We want to find the thickness of a film with (001) faces at which the electron affinity of CdO (rock salt) reaches 4.57 eV, within 0.01 eV. To answer this, we run calculations with r2SCAN in the unnamed code. The calculations are possible at 4.7, 9.4, 14.1 and 18.8 Å and at no other setting.

The first run, at 18.8 Å, gives 4.78 eV. I start at one end of the range, and the result is too high. This leaves settings on one side only. With 14.1 Å, the value becomes 4.74 eV. The direction is right but the step is too small. At 9.4 Å, further along, the result is 4.69 eV. We are moving the right way but have not yet reached the target, so we continue to 4.7 Å and obtain 4.57 eV. The search stops here, with four runs in total, because this value matches 4.57 eV closely enough.

To keep track of the steps, the table below sets out every run in the order in which it happens.

| thickness (Å) | electron affinity (eV) |
|---|---|
| 18.8 | 4.78 |
| 14.1 | 4.74 |
| 9.4 | 4.69 |
| 4.7 | 4.57 |